We determine the biaxial strain in the (001) plane at which BN (zinc blende) has a density of 3.335 g/cm³. The tolerance is 0.010 g/cm³. Calculations use PBE+D3 as implemented in VASP 6.6.1. Calculations are available only at -1.5, 0, +1.5 and +3 %.

Our first run uses +1.5 % and returns 3.407 g/cm³. The result to date is too high. The next step follows from the fact that stretching a crystal usually lowers its density. Setting +3 % gives 3.331 g/cm³. This is within the tolerance, so no further run is needed.